Calculations with HISS+SOC in the unnamed plane-wave code are used to find the share of Se replaced by Te for which Bi2SeO2 (I4/mmm) attains a lattice parameter a of 3.876 Å, to within 0.002 Å. The settings considered here are restricted to 0, 7.69, 12.5 and 20 %.

An initial run is made at 20 % and results in 3.880 Å. The first calculation used the setting at one end of the range and gave a value above the target. The search was accordingly restricted to the remaining side, where 12.5 % yielded 3.870 Å. None of the available settings reproduces 3.876 Å within the tolerance. It lies between the values for the adjacent settings 12.5 % and 20 %, of which 20 % is the closer, with 3.880 Å. A straight line through both results reaches the target at approximately 17.0 %.